**Finding the share of As replaced by Sb that gives AlAs (zinc blende) a set transverse speed of sound**

Target: a transverse speed of sound of 2.91 km/s for AlAs (zinc blende), within 0.04 km/s. Calculations with r2SCAN in VASP search over share of As replaced by Sb. Only the settings 0, 25, 50, 75 and 100 % are available for runs.

At 0 %, the result is 3.50 km/s. The first run used the extreme setting and gave a value that is too high, so only settings on one side remain. The next is 50 %, which gives 3.08 km/s. The last two runs, joined by a straight line, point to about 70 %. 75 % is the closest available and gives 2.92 km/s. With 2.92 km/s at 75 %, the target of 2.91 km/s is met after three runs.

All runs, in the order made:

```
share replaced (%)  transverse speed of sound (km/s)
0                                               3.50
50                                              3.08
75                                              2.92
```